The search covers 11 crystals of space group P-4m2 that contain molybdenum for a minimum optical phonon frequency of 82.7 cm⁻¹, within 4.0 cm⁻¹. Each candidate is run separately with PET-OMat-S in UPET 0.3.1.

The bulk modulus of every candidate is known from earlier calculations and listed below.

\begin{tabular}{lr}
\hline
candidate & bulk modulus (GPa) \\
\hline
Li12CrMoN8 & 83.38 \\
TaPt2Mo5 & 239.86 \\
Li12MoTeN8 & 78.16 \\
Pt2WMo5 & 252.32 \\
Ga2FeMoGe2 & 111.65 \\
MoSiC2 & 208.19 \\
Li12WMoN8 & 82.01 \\
TiV3Mo8 & 193.99 \\
NbPt2Mo5 & 239.08 \\
TiPt2Mo5 & 232.89 \\
Li12ReMoN8 & 78.18 \\
\hline
\end{tabular}

The choice is guided by earlier results for crystals of space group P-4m2 that contain molybdenum: a higher bulk modulus has mostly come with a lower minimum optical phonon frequency.

First up is TiV3Mo8, at 110.4 cm⁻¹.

To come down, the next choice is TiPt2Mo5, whose bulk modulus of 232.89 GPa is higher. It gives 79.4 cm⁻¹.

This crystal is the one the search was looking for.